Calculations with r2SCAN in GPAW 26.7.0 are used to find the share of Br replaced by Cl at which Cs2SnPbBr6 (Fm-3m) has a density of 3.91 g/cm³, to within 0.03 g/cm³. Calculations are available for 0, 33.3, 66.7, 83.3 and 100 % only.

At 66.7 %, the first run yields 4.00 g/cm³.

The value exceeds the target, but the direction of change cannot be told from a single run. A further run at 83.3 % gives 3.90 g/cm³.

The target is thus met within the tolerance after two runs.